**A crystal with a target bulk modulus from a set of crystals that contain arsenic**

Which of 11 crystals that contain arsenic has a bulk modulus of 57.19 GPa within 1.00 GPa is determined by PBEsol calculations in the unnamed code, one candidate at a time.

Earlier calculations provide the volumes per atom below for the candidates.

```
candidate    structure  volume per atom (Å³)
LaAs         rock salt                 28.51
ZnGeAs2          I-42d                 22.36
LaFe2As2        I4/mmm                 16.67
ZnSnAsP     I2_12_12_1                 23.59
Al2BSb2As           Cm                 23.03
CaInAsO         P6_3mc                 20.88
K2ZnCdAs2        P-6m2                 27.76
ZnInAsSe           R3m                 25.45
Sr2NiCuAs2       P-6m2                 21.32
Al2CuAsTe2       I-4m2                 25.44
Ga5AsP4            I-4                 20.58
```

For crystals that contain arsenic, earlier results show that a larger volume per atom mostly goes with a lower bulk modulus, and the choice of candidates follows this. The search begins with ZnSnAsP, at 66.88 GPa. Since the value exceeds the target, ZnInAsSe follows, with a larger volume per atom (25.45 Å³) and a result of 57.62 GPa. The result meets the target of 57.19 GPa within tolerance, and the search ends with this crystal after two runs.